The question here is which of 11 crystals that contain zinc has a band gap of 1.6 eV, to within 0.1 eV. I calculated the band gap of the candidates one after another with mBJ, using VASP 6.6.1. All calculations start from structures that I relaxed previously with PBEsol. The candidates and their known mean atomic masses are shown in the table below.

| candidate | mean atomic mass (u) |
|---|---|
| Zn2CdSnO4 (Imm2) | 53 |
| CaMgZn4As4 (P2/m) | 63 |
| Zn2TeS (P3m1) | 73 |
| ZnCdSiO4 (Imma) | 39 |
| Rb2ZnF4 (I4/mmm) | 45 |
| MnZnS2 (Cm) | 46 |
| MgZn4O5 (I-4) | 37 |
| TiZn2GeO6 (R3) | 35 |
| ZnHgSe2 (R3m) | 106 |
| Zn2CdSe2S (I-4m2) | 72 |
| Zn3SeS2 (I-4m2) | 57 |

For crystals that contain zinc, previous results indicate that the band gap is mostly smaller when the mean atomic mass is higher. This guided my selection.

I started the search with MnZnS2, whose band gap came out as 2.0 eV. The value exceeds the target. I therefore chose a candidate with a higher mean atomic mass, namely Zn2CdSnO4 (53 u), and obtained 1.9 eV. A straight line through the last two results puts the target at a mean atomic mass of about 74 u. Of the remaining candidates, Zn2TeS comes closest, at 73 u, and it gave 1.6 eV. This agrees with 1.6 eV within the tolerance, so no further candidates needed to be examined.